Crystals of space group R3m screened for a wanted minimum optical phonon frequency

This section identifies which of 10 crystals of space group R3m has a minimum optical phonon frequency of 49.75 cm⁻¹, within 5.00 cm⁻¹. We calculated candidates one by one with PBEsol in the unnamed code. The candidates and their volume per atom, taken from earlier calculations, are given below.

| candidate | volume per atom (Å³) |
|---|---|
| HfVCN | 10.214 |
| Zn2TeSe | 25.101 |
| GaCdSbSe | 28.320 |
| Al7Sb6As | 28.249 |
| WMoGe | 15.579 |
| ZrSnO3 | 14.453 |
| ZrHfC | 16.344 |
| ZnSiSb2 | 27.257 |
| GaInCdO4 | 12.724 |
| AlGa4As2P3 | 21.169 |

For crystals of space group R3m, earlier results show that the minimum optical phonon frequency is mostly lower where the volume per atom is larger. The search made use of this.

ZrHfC was calculated first. It gives 167.37 cm⁻¹. The result exceeds the target. GaCdSbSe, with its larger volume per atom of 28.320 Å³, gives 38.35 cm⁻¹. A linear estimate places the target near a volume per atom of 27.262 Å³. The closest remaining candidate is ZnSiSb2, with 27.257 Å³, which gives 42.50 cm⁻¹. The value is too low. The next candidate, Zn2TeSe, has a smaller volume per atom of 25.101 Å³ and gives 45.75 cm⁻¹. Zn2TeSe gives 45.75 cm⁻¹, which meets the target of 49.75 cm⁻¹. In total we made four runs.